Which of these 10 crystals that contain tungsten reaches a density of states near the Fermi level of 0.61 states/eV per atom, within 0.01 states/eV per atom? We find out by running PBEsol in VASP 6.6.1 on one candidate after another.

The table lists the volume per atom of each candidate, as known from earlier calculations.

| candidate | structure | volume per atom (Å³) |
|---|---|---|
| TaAl5CuW | P4/mmm | 14.88 |
| ZnNiW6 | Pm-3 | 14.77 |
| TaWMoSi6 | Cm | 13.68 |
| Ta2WCN2 | P-6m2 | 10.65 |
| TaW7 | C2/m | 15.91 |
| WMo6 | R-3 | 15.41 |
| Zr3HfWC5 | R3m | 12.04 |
| ZrNbW2C4 | C2/m | 10.97 |
| Nb2W3 | I4/mmm | 16.31 |
| TaW7 | P2/m | 15.91 |

We can use a trend from earlier results. For crystals that contain tungsten, the density of states near the Fermi level is mostly higher where the volume per atom is larger.

Our first calculation, for ZrNbW2C4, gives 0.27 states/eV per atom. Too low, so we move to a larger volume per atom and try WMo6 (15.41 Å³), which gives 0.61 states/eV per atom. So this is the crystal we wanted, and the search ends here.